# Reaching a wanted minimum direct gap in ScAl3N4 (Cm) by adjusting the biaxial strain in the (100) plane

We now ask at which biaxial strain in the (100) plane the minimum direct gap of ScAl3N4 (Cm) reaches 4.230 eV, to within 0.010 eV, and we answer this with calculations using r2SCAN in VASP. We should keep in mind that runs are possible only at -1, 0, +1 and +2 %.

The first run, at +2 %, gives 3.940 eV.

A value that is too low at an end of the range tells us which way to go, since settings exist on one side only. The next step is 0 %, and this run gives 4.205 eV.

The last step went in the right direction but not far enough, so we move further on, to -1 %. It gives 4.231 eV.

This meets the target of 4.230 eV within the tolerance, which brings the search to an end.